At which pressure does the Young's modulus of YB2 (P6/mmm) reach 377.50 GPa, within 3.00 GPa? We answer this with calculations using PET-OMAD-S in UPET. We can only run the calculations at the following settings: 0, 4, 8 and 12 GPa. Values in between are not available.

For a start, we try 8 GPa, which gives 355.45 GPa. This value is below the target. With only one run, we cannot yet tell which direction helps, so we try 12 GPa next and get 377.21 GPa. This result is within the tolerance, and we are done after two runs.